Runs with PET-MAD-S 1.6 in UPET determine at which biaxial strain in the (001) plane the density of BaSrRuO4 (I4mm) comes to 6.36 g/cm³, within 0.01 g/cm³. Results can be obtained for -1, 0, +1 and +2 %, but not for intermediate or other settings.

At 0 %, the first run yields 6.44 g/cm³. Because stretching a crystal usually lowers its density, a value that is too high points to the next setting, +1 %. It gives 6.36 g/cm³. With 6.36 g/cm³ at +1 %, the search ends after two runs.